We want to find, among 8 crystals of space group Amm2 that contain oxygen, a crystal with a shear modulus of 72.4 GPa, allowing 2.0 GPa either way. The shear modulus is calculated for one candidate after another with SevenNet-0 in SevenNet 0.13.0. From earlier calculations, we already know the formation energy of each candidate. They are listed here.

| candidate | formation energy (eV/atom) |
|---|---|
| Al4SiSnO10 | -2.6559 |
| Ti2Pb2SO5 | -2.1267 |
| Sr2HfTiO6 | -3.2836 |
| MgZnSn4O10 | -1.7468 |
| MgZnSi4O10 | -2.4260 |
| MgZnGe4O10 | -1.7458 |
| Li2TaNbO6 | -2.5011 |
| Na2CuAgO4 | -0.8406 |

A useful pattern from earlier results: among crystals of space group Amm2 that contain oxygen, a higher formation energy mostly comes with a lower shear modulus. We will use this as a guide. Starting with Ti2Pb2SO5, we get a shear modulus of 29.4 GPa. Too low. The next candidate should have a lower formation energy, so we take Sr2HfTiO6, at -3.2836 eV/atom, and get 72.9 GPa. This lies within the tolerance, so the search ends with this crystal.